Here the candidates are 8 crystals that contain nitrogen, and the target is a minimum direct gap of 5.33 eV within 0.20 eV. We compute it with r2SCAN in Quantum ESPRESSO for one crystal at a time. Before the calculations, all structures were relaxed with a different method, PBEsol.

For each candidate we already have the mean atomic mass, which is shown here.

\begin{tabular}{lrr}
\hline
candidate & structure & mean atomic mass (u) \\
\hline
AlN & rock salt & 20 \\
LaCN2Cl & P2\_1/m & 43 \\
Ba2ZnN2 & I4/mmm & 74 \\
Cu4NF & P-43m & 48 \\
B4PN3 & P-43m & 15 \\
YSc4N5 & R-3m & 34 \\
HfZnN2 & I4\_1/amd & 68 \\
LiMgN & Pnma & 15 \\
\hline
\end{tabular}

For crystals that contain nitrogen, earlier results suggest a simple rule: a higher mean atomic mass usually means a smaller minimum direct gap. We let this rule steer the search.

The first calculation, for Ba2ZnN2, gives 0.66 eV.

As the value falls short of the target, the next candidate is chosen with a lower mean atomic mass. This is AlN (20 u), which yields 6.28 eV.

Fitting a straight line to the last two results points to a mean atomic mass of about 29 u. The nearest candidate left is YSc4N5 with 34 u, and we find 1.15 eV.

The search ends here without a match. From the results so far and the rule we used to guide the search, the crystal we want should have a mean atomic mass between 20 u and 34 u, but none of the untried candidates falls in that range. The closest result was that of AlN, at 6.28 eV.